### Search over biaxial strain in the (111) plane for a target minimum direct gap in ZnSe (zinc blende)

We look for the biaxial strain in the (111) plane that gives ZnSe (zinc blende) a minimum direct gap of 1.02 eV, to within 0.01 eV, using PBEsol in GPAW. The setup allows runs at -1, 0, +1 and +2 % and at no other settings.

The run at 0 % gives 1.26 eV.

Above target, direction unknown. Second run at +2 %: 1.03 eV.

The result falls within the tolerance, and the search ends.